The biaxial strain in the (100) plane at which Co2CuRu (Cm) reaches a chosen maximum atomic spin moment

Using LDA in FLEUR MaX-R8.1, I searched for the biaxial strain in the (100) plane at which the maximum atomic spin moment of Co2CuRu (Cm) equals 1.51 μB, within a tolerance of 0.01 μB. For the structures themselves, I relied on an earlier relaxation with PBE. Only the settings -3, -1.5, 0, +1.5 and +3 % can be run, and no values in between.

A first run at 0 % gave a value of 1.42 μB. Since the value was too low and the direction was not yet known, I made a second run at -3 %, obtaining 1.32 μB.

A linear estimate from the last two runs places the target at about +2.7 %. I ran the nearest available setting, +3 %, and obtained 1.51 μB. With this result the target is met within the tolerance, after three runs.